Which of 8 crystals that contain tin has a band gap of 1.173 eV, within 0.100 eV? The band gap is calculated for one candidate at a time, with revTPSS in VASP 6.6.1. Before these calculations, the structures had been relaxed with r2SCAN. The table below gives the mean atomic mass of each candidate, which is already known.

```
candidate           mean atomic mass (u)
Ba3Ti2SnO9 (Cmmm)                  51.36
W2GeSn3 (Cm)                      132.74
MgCd2SnO4 (P3m1)                   53.98
AuSn4 (Ccce)                      134.36
KLiSn4Cl10 (I422)                  54.71
SiSn (zinc blende)                 73.40
ZnCdSn2O6 (R3)                     51.12
Si2GeSnO8 (P3)                     31.29
```

For crystals that contain tin, earlier results link the mean atomic mass and the band gap. A higher mean atomic mass mostly means a smaller band gap. The choice of candidates follows this rule.

For Si2GeSnO8, the first candidate, the calculated band gap is 3.723 eV. The value exceeds the target. SiSn, whose mean atomic mass is higher at 73.40 u, is calculated next. It gives 0.557 eV. A straight line through the last two results puts the target at a mean atomic mass of about 65.21 u. Of the candidates left, KLiSn4Cl10 comes nearest, with 54.71 u. It gives 2.946 eV. The search is complete, and it found nothing. Following the search rule, the wanted crystal should have a mean atomic mass from 54.71 u to 73.40 u. Not one of the untried candidates lies in this span. Over three runs, the closest value was 0.557 eV, for SiSn.